Which biaxial strain in the (010) plane gives SrNb2C2 (P2/m) a density of 5.578 g/cm³, within 0.010 g/cm³? Runs with SevenNet-l3i5 in SevenNet settle it. The available settings are -2, -1, 0, +1 and +2 %, and no others can be run.

The search starts at 0 %, with a result of 5.507 g/cm³.

So far the result is too low. Because stretching a crystal usually lowers its density, the search moves to −2 %, which gives 5.650 g/cm³.

A linear estimate from the last two runs puts the target near −1.0 %. The closest setting, −1 %, gives 5.579 g/cm³.

The result lies within the tolerance, so no further run is needed.